Using r2SCAN+rVV10 in VASP 6.6.1, we look for the biaxial strain in the (0001) plane that brings the volume per atom of Mo2Te2SeS (P3m1) to 22.27 Å³, with a tolerance of 0.07 Å³. The available settings are limited to -2, -1, 0, +1 and +2 %.

The first calculation is done at -2 %. It comes out at 21.63 Å³. Our current value is too low, and stretching a crystal usually gives it more volume. The search therefore moves to 0 %, which gives 22.30 Å³. This lies within the tolerance around the target of 22.27 Å³, and the search stops after two runs.